Finding the biaxial strain in the (0001) plane that gives Sc3Al2N5 (R-3m) a set minimum direct gap

At which biaxial strain in the (0001) plane does the minimum direct gap of Sc3Al2N5 (R-3m) come to 1.32 eV, within 0.02 eV? We find out with PBEsol in Quantum ESPRESSO. We can run the calculation only at -4.5, -3, -1.5 and 0 %.

We start at -4.5 %. The result is 1.00 eV.

With the first run placed at the extreme end of the range and its result too low, the search could only move in one direction. -3 % was therefore tried next, giving 1.17 eV.

A straight line through the last two runs reaches the target at about -1.7 %. The nearest available setting is -1.5 %. It gives 1.32 eV.

This is close enough. We end the search here.